### Searching crystals with the rock-salt structure that contain sulfur for a wanted shear modulus

Which of these 11 crystals with the rock-salt structure that contain sulfur has a shear modulus of 41.3 GPa, within 0.7 GPa? I answered this with PET-OMat-S calculations in UPET 0.3.1, one candidate after another. For reference, here is the mean nearest-neighbour distance of every candidate from earlier calculations.

```
candidate  mean nearest-neighbour distance (Å)
InS                                      2.845
SnS                                      2.924
NiS                                      2.363
YS                                       2.763
PbS                                      3.002
ScS                                      2.611
HgS                                      2.790
GeS                                      2.719
LaS                                      2.939
CdS                                      2.752
BaS                                      3.229
```

For crystals with the rock-salt structure that contain sulfur, earlier results suggest that the shear modulus is mostly lower when the mean nearest-neighbour distance is larger. I pick the next candidate with this in mind.

Starting with LaS, I obtain a shear modulus of 30.9 GPa. That is too low, so I take a crystal with a smaller mean nearest-neighbour distance: ScS, with 2.611 Å. It gives 39.9 GPa. To bring the value up I go to a smaller mean nearest-neighbour distance: NiS at 2.363 Å gives 41.4 GPa. This is the crystal I was looking for.